Using the unnamed code with PBEsol+U, the minimum direct gap is calculated for one candidate at a time, to find which of 13 crystals that contain tin has a value of 2.153 eV, within 0.080 eV. Earlier calculations give the volume per atom for every candidate, as shown in the following table.

```
candidate           volume per atom (Å³)
Ba2ZrSnO6 (P4/mmm)                 14.31
SnO2 (P4_2/mnm)                    12.18
SnO2 (rutile)                      12.18
TiSnPb2O6 (Fm-3m)                  12.79
Ba2TiSnO6 (P4/mmm)                 13.30
TiSnPb2O6 (P4/mmm)                 12.82
Ba2TiSnO6 (Fm-3m)                  13.28
KLaSn2O6 (P4/mmm)                  13.36
SnSiO4 (F-43m)                     22.37
Ca2TiSnO6 (P4/mmm)                 12.22
SnSiO4 (Cmmm)                       9.93
Ba2ZrSnO6 (Fm-3m)                  14.28
Sr2TiSnO6 (P4/mmm)                 12.62
```

The choice of candidates was guided by a trend seen in earlier results for crystals that contain tin: those with a larger volume per atom mostly have a larger minimum direct gap.

The first candidate is Ba2TiSnO6 (Fm-3m), and its minimum direct gap comes out as 2.997 eV. This is too high, so the next candidate has a smaller volume per atom: SnSiO4 (Cmmm), with 9.93 Å³. It gives 2.110 eV. This matches the target of 2.153 eV within the tolerance, so the search among the crystals ends here.